Screening crystals of space group C2/m for a set maximum zone-centre phonon frequency without LO shift

Which of 14 crystals of space group C2/m has a maximum zone-centre phonon frequency without LO shift of 296 cm⁻¹, within 4 cm⁻¹? We calculate the maximum zone-centre phonon frequency without LO shift with EAM in LAMMPS, one candidate at a time.

From earlier calculations, we already know the mean nearest-neighbour distance of each candidate. The table below lists these values.

| candidate | mean nearest-neighbour distance (Å) |
|---|---|
| Co3Pd2 | 2.5770 |
| Co3NiCu2 | 2.5050 |
| Fe4Co2NiPt | 2.5022 |
| CoCu2Ag | 2.5907 |
| Fe3Pd | 2.5530 |
| WMo3 | 2.7283 |
| Co3Cu | 2.5051 |
| CoNi4 | 2.4908 |
| Ag3W5 | 2.7412 |
| Au3Pd2 | 2.8178 |
| Fe9CoPt2 | 2.4463 |
| Fe2CoNi4Pd | 2.5490 |
| FeNi6 | 2.4904 |
| Co5Pd2 | 2.5124 |

For crystals of space group C2/m, earlier results point to an opposite trend: a larger mean nearest-neighbour distance mostly means a lower maximum zone-centre phonon frequency without LO shift. That trend guides our choice.

1. Our first calculation is for Fe4Co2NiPt, with a result of 290 cm⁻¹.
2. We are too low, which points to a crystal with a smaller mean nearest-neighbour distance. With 2.4904 Å, FeNi6 fits, and it gives 307 cm⁻¹.
3. We are too high, which points to a crystal with a larger mean nearest-neighbour distance. With 2.4908 Å, CoNi4 fits, and it gives 303 cm⁻¹.

At this point the search has run out of candidates. Based on what we have computed and on the rule we followed, a crystal with a mean nearest-neighbour distance between 2.4908 Å and 2.5022 Å is what we need, yet no untried candidate has one. Of everything computed in three runs, Fe4Co2NiPt came closest with 290 cm⁻¹.